At what biaxial strain in the (001) plane does the volume per atom of TaNbV2O8 (Pm) reach 11.782 Å³, within 0.007 Å³? Calculations with MACE-MPA-0 in MACE answer the question. The calculations could be run only at 0, +0.5, +1 and +1.5 %.

The search begins at +0.5 %, which gives 11.697 Å³. So far the value is too low. Physics tells us that stretching a crystal usually gives it more volume. That points the search toward +1 %. The run there gives 11.741 Å³.

By a linear estimate, the target lies near +1.47 %. The next run uses the closest setting, +1.5 %. It returns 11.785 Å³. That does it. The run at +1.5 % gives 11.785 Å³, and the target is reached after three runs.